Searching among crystals of space group P4/mmm for a given elastic constant C11

Here the search runs over 11 crystals of space group P4/mmm. The aim is an elastic constant C11 of 237.5 GPa, within 10.0 GPa, and each candidate is calculated separately with MACE-MPA-0 in MACE 0.3.16.

The following table gives, for each candidate, the mean nearest-neighbour distance obtained in earlier calculations.

```
candidate,mean nearest-neighbour distance (Å)
TiAl2Ru3,2.620
Zr2CuOs,2.838
BaSrBiSb5,3.494
ZrHfCN,2.304
Ta2MnFe,2.645
CsKNb2O6,2.227
SrNb2PbO6,2.210
TaWGe2,2.572
HfNiGe5,2.596
Cd7Sn,3.180
LaYGa2O6,2.096
```

Earlier results for crystals of space group P4/mmm show that those with a larger mean nearest-neighbour distance mostly have a lower elastic constant C11. This guides the choice of the next candidate.

The first candidate is Cd7Sn, whose elastic constant C11 comes out as 53.2 GPa. Since the value is too low, the next candidate is Ta2MnFe, with a smaller mean nearest-neighbour distance of 2.645 Å. Its result is 386.0 GPa. The two latest results, taken on a straight line, point to a mean nearest-neighbour distance of roughly 2.884 Å. We choose Zr2CuOs, whose mean nearest-neighbour distance of 2.838 Å is the nearest remaining, and obtain 222.7 GPa. At this point the search ends without a match. The results so far, together with the rule that guided the search, indicate that the crystal we want should have a mean nearest-neighbour distance between 2.645 Å and 2.838 Å. None of the untried candidates falls in that range. The closest result came from Zr2CuOs, at 222.7 GPa.